## Finding the biaxial strain in the (010) plane that gives MgZnSeS (Pmm2) a chosen mean nearest-neighbour distance

Calculations with PBE in GPAW are used to find the biaxial strain in the (010) plane at which the mean nearest-neighbour distance of MgZnSeS (Pmm2) comes to 2.442 Å, within 0.001 Å. The choice is limited to 0, +0.8, +1.6 and +2.4 %, since these are the only settings at which runs can be made.

The search starts at 0 %, with a result of 2.434 Å. It is known that stretching a crystal usually moves its atoms apart. As the value obtained so far is too low, the search moves to +1.6 %, and the result there is 2.451 Å.

The last two results, joined by a straight line, reach the target at about +0.75 %. A run at +0.8 %, the nearest setting, gives 2.442 Å. Since this falls within the tolerance, the search is complete after three runs.